**Finding the thickness of a film with (100) faces that gives MgSiN2 (Pna2_1) the wanted mean nearest-neighbour distance**

The question is at which thickness of a film with (100) faces the mean nearest-neighbour distance of MgSiN2 (Pna2_1) reaches 1.7826 Å, within 0.0020 Å. We answer it with PBEsol calculations in Quantum ESPRESSO. Runs exist for 5.3, 7.9, 10.6 and 13.2 Å. Those are the only settings we can pick from.

We start at 5.3 Å and get 1.7448 Å. So the opening run was at the edge of the range, and it gave too low a value. There is no room to go further out, which means every remaining candidate is on one side. We take 10.6 Å next and get 1.7815 Å. Since this is within the tolerance of the target value, there is no need for another run.